Calculations with PBE in GPAW determine at which biaxial strain in the (0001) plane the mean nearest-neighbour distance of Ba2TaBiO6 (R-3) reaches 2.178 Å, to within 0.002 Å. Only the settings -2, -1, 0, +1 and +2 % can be computed.

At 0 %, the first run yields 2.196 Å.

The current value is too high, and stretching a crystal usually moves its atoms apart. This points to -2 % as the next setting. It gives 2.179 Å. The value falls within the tolerance, and no further runs are needed.